For B2PN (P3m1), the aim is to locate the thickness of a film with (11-20) faces at which the ionisation energy equals 5.7 eV within 0.1 eV. The runs below were done with optB88-vdW in CP2K 2026.2. Before these calculations, each structure was relaxed with PBE. For this question the available runs cover 4.3, 5.8, 7.2 and 8.7 Å only.

The first run, at 8.7 Å, gives 5.0 eV.

The opening run sat at the end of the available range and fell short of the target. Only one direction is left to try, so 5.8 Å follows, with a result of 5.5 eV.

That moved toward the target without reaching it. Going further, to 4.3 Å, gives 5.7 eV.

The value is close enough to the target of 5.7 eV, which ends the search after three runs.